Using CP2K with PBE, we searched for the biaxial strain in the (100) plane that brought the band gap of Ta2MnSnO8 (C2/m) to 1.194 eV, within a tolerance of 0.007 eV. Only the settings 0, +0.8, +1.6 and +2.4 % were available for the calculations.

We started at +2.4 % and obtained 1.289 eV.

An extreme setting was used first, and its result was too high. This left settings on one side only. Of these, +0.8 % was calculated next, with a result of 1.192 eV. The result was accordingly accepted as matching the target of 1.194 eV, and the search was stopped.